## Strain along [110] under uniaxial stress required for a target volume per atom in ZnCd2N2 (I4/mmm)

The aim is the strain along [110] under uniaxial stress at which ZnCd2N2 (I4/mmm) has a volume per atom of 14.38 Å³, within 0.01 Å³. Runs with PET-OMAD-S in UPET 0.3.1 are used to find it. The available settings are limited to -1.5, -0.75, 0, +0.75 and +1.5 %.

At +0.75 %, the first result is 14.41 Å³. So far the value was too high. The next setting, 0 %, lies on the side indicated by the fact that stretching a crystal usually gives it more volume. Its result was 14.38 Å³. This lies within the tolerance of the target, so the search ends.